### Finding the pressure that gives ZrN (rock salt) the density we want

To find the pressure at which the density of ZrN (rock salt) comes to 7.479 g/cm³ (within 0.010 g/cm³), I did a series of PBEsol calculations with the unnamed code. Keep in mind that the calculations can only be done at 0, 2.5, 5, 7.5 and 10 GPa.

Starting at 7.5 GPa, the calculation gave 7.606 g/cm³.

With the current value too high, and given that pressure raises the density, the sensible next step was 2.5 GPa. It produced 7.476 g/cm³.

This lands close enough to the target of 7.479 g/cm³, and the search ended after two runs.